At which biaxial strain in the (0001) plane does the effective hole mass of SiC (R3m) come to 0.542 mₑ, within 0.003 mₑ? This was answered with LDA calculations in CP2K. Before these calculations, the structures were relaxed with PBEsol. Runs were possible only at -1.2, 0, +1.2 and +2.4 %.

A first calculation at 0 % returned 0.638 mₑ. The value was above the target. With a single run the direction was unknown, so a second run followed at +1.2 %, giving 0.541 mₑ. As this lay within the tolerance, the search stopped here, having used two runs. The runs, interpolated, gave about +1.19 % as the setting for exactly 0.542 mₑ.